Picking one of the crystals of space group P2/m by its density

In this exercise we look among 12 crystals of space group P2/m for one with a density of 4.887 g/cm³, within 0.200 g/cm³. The density is calculated for one candidate at a time with SevenNet-0 in SevenNet. To guide the choice, the table below lists the mean atomic mass of each candidate, which is already known.

```
candidate    mean atomic mass (u)
Si3GeO8                      23.7
Co5Ru                        66.0
HfMo3N4                      65.3
Al6Cu4IrRu                   59.1
MnCoAs2P2                    54.3
NiCuSe2S2                    57.4
AlInCu2O4                    41.6
BaSrHfSnO6                   61.8
YScAl2N4                     30.5
Li2VInO4                     30.5
HfTi3Be4Si4                  39.2
Cu4SiSnO8                    37.8
```

The choice of candidates is guided by earlier results for crystals of space group P2/m, in which a higher mean atomic mass mostly comes with a higher density. Our first choice is MnCoAs2P2. Its density is 6.251 g/cm³. The result lies above the target. Following the rule of thumb, we pick a crystal whose mean atomic mass is lower, namely AlInCu2O4 (41.6 u), and obtain 5.648 g/cm³. From the last two results, a linear estimate gives a mean atomic mass of roughly 25.6 u. Among the candidates left, Si3GeO8 is nearest with 23.7 u. The result is 4.668 g/cm³. Because the value is below the target, we look for a higher mean atomic mass and take Li2VInO4 (30.5 u). Its result is 4.815 g/cm³. That makes this crystal the one sought, and no further candidates need to be checked.